**Search over pressure for a target static permittivity in ScAl2InO6 (P-3m1)**

The aim is to find the pressure at which the static permittivity of ScAl2InO6 (P-3m1) reaches 12.29, within 0.07. This is determined by calculations with PBEsol in VASP. Of all conceivable settings, runs are possible only at 0, 3, 6 and 9 GPa.

Starting at 0 GPa gave 13.26.

A value that was too high was obtained with the first run, which used an extreme setting. Settings on one side only are left to be tried. 3 GPa was run next and yielded 12.82.

A linear estimate from the last two results places the target near 6.6 GPa. The closest available setting is 6 GPa, which gave 12.44.

The last step went in the right direction but not far enough, so the next run was made further on, at 9 GPa. It gave 12.10.

It was found that 12.29 falls between the results for 6 GPa and 9 GPa, which are neighbouring settings, while neither result is within the tolerance. The search was therefore ended without a match. 6 GPa is the closest, at 12.44. A linear estimate places the target at about 7.3 GPa.